Goal: find the pressure at which InAlN2 (P3m1) has a minimum direct gap of 1.759 eV, within 0.009 eV. We use G0W0@PBE calculations in VASP. The structures used here come from an earlier relaxation with PBE. The data set covers 0, 1.5, 3, 4.5 and 6 GPa and no other settings.

The first run, at 0 GPa, gives 1.709 eV.
The first result, from an end setting, was too low. Settings on one side are all that is left. We try 1.5 GPa next. The result is 1.757 eV.
This is within the tolerance. The search ends here.